At which pressure does the lattice parameter b of GaIn3As4 (Amm2) reach 8.2865 Å, within 0.0200 Å? We answer this with MACE-MPA-0 calculations in MACE. Calculations can be done at 0, 2, 4, 6 and 8 GPa only.

First run: 0 GPa, giving 8.6130 Å.

So far the value is too high. We know that pressure usually shortens the lattice parameters. The search therefore moves to 4 GPa and obtains 8.4274 Å.

The last step went the right way but not far enough. The next run is at 6 GPa. It gives 8.3491 Å.

From a straight line through the last two points, the target lies at about 7.6 GPa. The run at 8 GPa gives 8.2802 Å.

This value is within the tolerance of the target. The search took four runs in total.